The goal is to find the share of Si replaced by C at which the density for Si2Ge3 (Cm) comes to 4.271 g/cm³, within 0.080 g/cm³. I ran LDA calculations in GPAW 26.7.0 at several settings. Runs are limited to 0, 25, 50, 75 and 100 %, and no other settings are available.

The first run, at 100 %, gives 5.978 g/cm³. Since the first run used an extreme setting and its value was too high, the search can only move one way from there. The next run, with 75 %, gave 5.541 g/cm³. A straight-line fit to the last two runs points to about 2 %. The nearest setting is 0 %, with a result of 4.295 g/cm³. 0 % does it, with 4.295 g/cm³. The target of 4.271 g/cm³ was reached in three runs.